Which biaxial strain in the (001) plane brings the mean nearest-neighbour distance of KMgSb (P4/nmm) to 3.165 Å, within 0.002 Å? PET-OMat-S calculations in UPET are made at several settings to find out. The available settings are limited to -3, -2, -1 and 0 %.

The search starts at 0 %, which gives 3.180 Å. It is known that stretching a crystal usually moves its atoms apart. The value so far being too high, −2 % was chosen next and gave 3.149 Å. A linear estimate from the last two results puts the target near −1.0 %. The closest setting is −1 %, which gives 3.164 Å. The target of 3.165 Å is met within the tolerance, and the search is complete.